The task: find the biaxial strain in the (001) plane at which SiGeO4 (Cmmm) has an in-plane stress of -16.200 GPa, within 1.000 GPa. We use WC in GPAW 26.7.0 for each run. Pick from -3, -1.5, +1.5 and +3 %. Those are the only settings we can run.

Our first setting is +1.5 %. It gives 6.187 GPa.

The last value was too high. Since more stretching needs more tensile stress, the right move is toward -3 %. The result there is -16.115 GPa.

That falls within the tolerance. We are done after two runs.